The question here is at which pressure the minimum direct gap of Nb2SnO6 (P-3m1) reaches 1.185 eV, within 0.010 eV, and we answer it with PBEsol calculations in CP2K 2026.2. The crystal structures were relaxed beforehand with r2SCAN, and these calculations start from those structures. What we have to work with is a fixed set of settings, namely 0, 2, 4 and 6 GPa.

We start at 0 GPa, which gives 1.330 eV.

The first run lay at the limit of the available settings, and its value is too high. Of the settings left, 4 GPa is taken next. The result is 1.182 eV.

That is close enough, and with two runs made the search is finished.